Which of 12 crystals that contain selenium has a band gap of 1.19 eV, within 0.07 eV? The band gap is calculated with HSE06@PBE in GPAW 26.7.0, one candidate at a time. Structure relaxation was done separately, with PBE, ahead of the calculations reported here. For every candidate, the mean atomic mass is known in advance, as the table shows.

| candidate | mean atomic mass (u) |
|---|---|
| ZnCd3SeS3 (Pmm2) | 72.2 |
| Ga6Se7 (P2_1/m) | 74.7 |
| CdHSeCl (P6_3mc) | 57.0 |
| ZnCd3Se2S2 (Cm) | 78.1 |
| Ga2SeS2 (Imm2) | 56.5 |
| Pb4Te3Se (Pm-3m) | 161.3 |
| NaLaSeO (R3m) | 64.2 |
| Tl3AsSe3 (R3m) | 132.1 |
| Na3SbSe4 (I-43m) | 63.3 |
| CaSe (rock salt) | 59.5 |
| BiSbSe3 (Cc) | 113.5 |
| ZnAg2SiSe4 (I-4) | 78.1 |

The choice is guided by a trend seen earlier for crystals that contain selenium: those with a higher mean atomic mass tend to have a smaller band gap.

For the first candidate, ZnAg2SiSe4, the calculated band gap is 1.72 eV. That is too high, so a crystal with a higher mean atomic mass is next: BiSbSe3, whose mean atomic mass is 113.5 u. It gives 1.19 eV. That matches 1.19 eV closely enough, so this crystal is the one.